Tuning the density of TaVN2 (P3m1) by strain along [0001] under uniaxial stress

Using UPET with PET-OMat-S, runs at several values of the strain along [0001] under uniaxial stress are made until the density of TaVN2 (P3m1) is within 0.008 g/cm³ of 9.456 g/cm³. Runs are available only at the following settings: -3, -2, -1 and 0 %.

The search starts at 0 %, which gives 9.352 g/cm³. At this point the value is too low. We know that stretching a crystal usually lowers its density. Following that, the next choice is -1 %, and the result is 9.404 g/cm³. From a straight line through the two latest results, the target should be reached at roughly -2.0 %. At -2 %, the nearest setting available, the result is 9.461 g/cm³. That falls within the tolerance, which completes the search in three runs.